At which biaxial strain in the (001) plane does the mean nearest-neighbour distance of ZrTiN2 (P4/mmm) reach 2.1841 Å, within 0.0020 Å? PET-OMAD-S calculations in UPET answer this. Calculations are limited to the settings -2.4, -1.6, -0.8 and 0 %.

At 0 %, the first result is 2.1972 Å. So far the result is too high, and stretching a crystal usually moves its atoms apart. The search therefore moves to -0.8 % and obtains 2.1842 Å. That meets the target 2.1841 Å within the tolerance. Search complete after two runs.